Goal: a mean nearest-neighbour distance of 2.5101 Å for Si2Ge3Pb (C222), within 0.0030 Å, set by biaxial strain in the (010) plane. All runs are PBE calculations in VASP 6.6.1. The available settings are limited to -3, -1.5, 0, +1.5 and +3 %. No other values can be run.

At 0 %, the result is 2.4949 Å. The value is too low. Since stretching a crystal usually moves its atoms apart, the next run uses +1.5 %, which gives 2.5102 Å.

The result lies within the tolerance, and no further runs are needed. Between the runs, interpolation gives about +1.49 % for exactly 2.5101 Å.